The aim is to find, among 8 crystals that contain silicon, a crystal whose transverse speed of sound is 3.617 km/s to within 0.200 km/s. Each candidate is calculated in turn with non-SCC DFTB using DFTB+ 25.1.

The candidates and their volumes per atom, as obtained in earlier calculations, are as follows:

| candidate | volume per atom (Å³) |
|---|---|
| Si3N4 (P6_3/m) | 10.465 |
| Si3N4 (I-43d) | 9.511 |
| SiO2 (P3_221) | 12.293 |
| SiO2 (rutile) | 7.480 |
| SiC (zinc blende) | 10.534 |
| SiC (P6_3mc) | 10.542 |
| SiC (wurtzite) | 10.557 |
| SiO2 (P3_121) | 12.290 |

For crystals that contain silicon, earlier results show that the transverse speed of sound is mostly lower where the volume per atom is larger, so the search follows that trend. For the first candidate, Si3N4 (P6_3/m), the calculated transverse speed of sound is 5.781 km/s. The result is too high, so a crystal whose volume per atom is larger comes next. That is SiO2 (P3_121) (12.290 Å³), which gives 3.609 km/s. That matches the target of 3.617 km/s, and the search ends after two runs.